Searching among point defects in crystals that contain titanium for a crystal with a chosen change in volume per atom

The aim is to find which of 11 point defects in crystals that contain titanium has a change in volume per atom of −0.779 %, within 0.100 %, calculating one candidate at a time with PBE+D3(BJ) in VASP 6.6.1. Each candidate's distance to the site's neighbours, taken from earlier calculations, appears in the following table.

```
candidate,crystal structure,defect,mean distance to neighbours (Å)
TiSe2,CdI2 type,12.5% P,2.430
TiSnSe2S2,P3m1,"Bi-doped, cell of 24 atoms",2.696
TiPtS4,P-3m1,"Ga-doped, cell of 24 atoms",2.462
TiSnSe4,P-3m1,"Al-doped, +1% biaxial strain in the (0001) plane, cell of 24 atoms",2.577
TiMoS4,P-6m2,"Hf-doped, cell of 24 atoms",2.485
TiSn2SeS5,P3m1,"As-doped, cell of 36 atoms",2.708
TiTe2,CdI2 type,"Sb-doped, cell of 27 atoms",2.785
ZrHfTi2S8,P2/m,12.5% As,2.671
Ti2Sn3Se5S5,P3m1,11.1% Sb,2.710
TiMo3Te8,Pm,6.25% Bi,2.891
TiBrN,Pmmn,25% S,2.443
```

Guiding the choice is a rule from earlier results for point defects in crystals that contain titanium: a larger distance to the site's neighbours mostly comes with a larger change in volume per atom. The search begins with TiBrN with 25% S, which gives −2.415 %. Too low. Next is ZrHfTi2S8 with 12.5% As, whose distance to the site's neighbours of 2.671 Å is larger, with a result of −1.325 %. From the last two results, a straight line points to a distance to the site's neighbours of about 2.785 Å. Closest to that is Sb-doped TiTe2, with 2.785 Å, which gives −0.838 %. Here the result is within the tolerance around the target −0.779 %, so this is the crystal sought.